Which of 9 crystals that contain lead reaches a minimum direct gap of 3.32 eV, within 0.10 eV? We answer this with LAK in VASP, calculating one candidate at a time. Each candidate already has a mean nearest-neighbour distance from earlier calculations. The table collects these values.

| candidate | mean nearest-neighbour distance (Å) |
|---|---|
| SnPb4Se5 (I4/mmm) | 3.112 |
| CaZr2PbO6 (P4/mmm) | 2.243 |
| TiSnPb2O6 (P4/mmm) | 2.156 |
| Pb2TeS (P4/mmm) | 3.208 |
| Pb2SeS (P4/nmm) | 3.036 |
| Pb2SeS (P4/mmm) | 3.097 |
| TlPbI3 (Cmcm) | 3.341 |
| HfTiPb2O6 (R3m) | 2.074 |
| PbZrO3 (Amm2) | 2.114 |

The search draws on a trend from earlier results: crystals that contain lead with a larger mean nearest-neighbour distance mostly have a smaller minimum direct gap.

The first candidate is Pb2TeS, with a minimum direct gap of 0.74 eV. Too low, so we choose HfTiPb2O6, whose mean nearest-neighbour distance is smaller at 2.074 Å. Its result is 3.27 eV. That matches the target of 3.32 eV within the tolerance, and the search ends after two runs.